Formation energy among crystals that contain bismuth

We calculate the formation energy of 13 crystals that contain bismuth one after the other with LDA in VASP 6.6.1, until a value lies within 0.1000 eV/atom of −1.5924 eV/atom.

The following table gives the known mean atomic mass of every candidate.

| candidate | structure | mean atomic mass (u) |
|---|---|---|
| GeBi2Te3Se | Imm2 | 136.05 |
| Sr2TaBiO6 | R-3 | 66.12 |
| IrBiS | Pmn2_1 | 144.42 |
| NaTi2BiO6 | P4mm | 42.37 |
| Ca2TiBiO6 | Fm-3m | 43.30 |
| Ba2TaBiO6 | I4/m | 76.06 |
| RuBiO3 | cubic perovskite | 71.61 |
| MgZrBi2 | R-3m | 133.37 |
| Bi4TeSO4 | Cmmm | 105.96 |
| NaHf2BiO6 | Fm-3m | 68.49 |
| Bi2Sb2Te2Se3S | R3m | 118.57 |
| CoGeBi2O6 | R3 | 64.55 |
| Ag3Bi | P-6m2 | 133.15 |

Within crystals that contain bismuth, earlier results link a higher mean atomic mass to a higher formation energy in most cases. Candidates are chosen with this in mind. We start with RuBiO3: −1.0788 eV/atom. Above target, so the search moves to CoGeBi2O6, with a lower mean atomic mass (64.55 u), and obtains −1.5290 eV/atom. This value matches the target of −1.5924 eV/atom within the tolerance, so the search ends with this crystal.